Which of 15 crystals with the Heusler structure has a shear modulus of 24 GPa, within 4 GPa? The shear modulus is calculated with PBEsol in CP2K 2026.2, one candidate at a time. Earlier calculations give the mean nearest-neighbour distance of each candidate:

```
candidate,mean nearest-neighbour distance (Å)
V2FeW,2.5549
KLi2Sb,3.1115
AlRu2Mo,2.6252
LiCrRu2,2.5002
V2FeMo,2.5474
LiRu2W,2.5915
LiPd2Sn,2.7416
VAlFe2,2.4476
TiGaNi2,2.5178
Ni2AuSn,2.6645
LiCo2Sn,2.5632
ZrCu2Au,2.6929
AgAuPb2,3.1425
AlFe2W,2.5089
TiAlRu2,2.6177
```

Among crystals with the Heusler structure, earlier results show that a larger mean nearest-neighbour distance mostly goes with a lower shear modulus, and the choice follows this.

Starting with AlFe2W gives 84 GPa.

With the value too high, LiPd2Sn is tried next for its larger mean nearest-neighbour distance of 2.7416 Å. Result: 18 GPa.

From the last two results, a straight line points to a mean nearest-neighbour distance near 2.7204 Å. Running ZrCu2Au, at 2.6929 Å, gives 51 GPa.

Outcome: no crystal found. The results and the guiding rule point to a mean nearest-neighbour distance between 2.6929 Å and 2.7416 Å for the wanted crystal, with 24 GPa as the aim, yet no untried candidate lies in that interval. Runs made: three runs. Closest result: 18 GPa, for LiPd2Sn.